Calculations with PBE in VASP 6.6.1 were used to find the biaxial strain in the (0001) plane that brings the Fermi velocity of HfMoCN (P3m1) to 3.653 ×10⁵ m/s within 0.008 ×10⁵ m/s. Prior to these calculations, the crystal structures were relaxed with PBEsol. Within this data set, the setting takes the values -3, -2, -1 and 0 % only.

Starting at 0 %, the calculation gives 3.567 ×10⁵ m/s.

An end setting was used first and its value is too low. Only one side is left to search, and −2 % comes next, with 3.654 ×10⁵ m/s.

The result agrees with the target of 3.653 ×10⁵ m/s within the tolerance, so no further runs were made.

The setting that would give exactly 3.653 ×10⁵ m/s, interpolated between the runs, is about −1.98 %.